Among 14 crystals that contain niobium, which one has a formation energy of -2.4299 eV/atom to within 0.1000 eV/atom? We calculate the formation energy with PBEsol in Quantum ESPRESSO, taking one candidate at a time. As a guide, the following table lists the known mean atomic mass of each candidate.

```
candidate,structure,mean atomic mass (u)
Ti2NbWO8,Immm,42
TaNbC2,P-6,74
TiTa2Nb2N5,R-3m,67
HfTiNb2N4,Pmm2,59
NbRuBi,half-Heusler,134
Ta2NbVO8,Cmm2,53
NbAlO4,P-4m2,31
Nb2C,Pnma,66
TaNb2SbC2S2,Pmn2_1,72
Nb6GaPt,Pm-3,103
ZrNbCN,R3m,53
NbGaO4,P2/c,38
Ta3Nb3Pb2,Pmm2,154
Nb2Pd3Se8,Pbam,87
```

For crystals that contain niobium, earlier results indicate that the formation energy is mostly higher where the mean atomic mass is higher. The choice of candidates follows this trend.

For TiTa2Nb2N5, the first candidate, the calculation yields -1.3199 eV/atom. This is too high, so the next candidate should have a lower mean atomic mass. We take NbAlO4, with a mean atomic mass of 31 u, and obtain -2.7319 eV/atom. From a straight line through the two latest results, the target should be near a mean atomic mass of 39 u. The nearest candidate left is NbGaO4, at 38 u, with a result of -2.4105 eV/atom. With this value inside the tolerance, the search is complete after three runs, and this crystal is the one sought.